Here is how I found the pressure at which SrTe (rock salt) has a minimum direct gap of 2.298 eV, to within 0.006 eV. All runs were done with PBEsol in Quantum ESPRESSO. Bear in mind that the calculations can be set up at 0, 0.5, 1 and 2 GPa and at no other settings.

To begin with I tried 0 GPa, which gave 2.326 eV.

With the first run at the very end of the range and its value too high, there was just one direction left to go. 0.5 GPa came next and gave 2.298 eV.

Since this lies within the tolerance, the search was complete after two runs.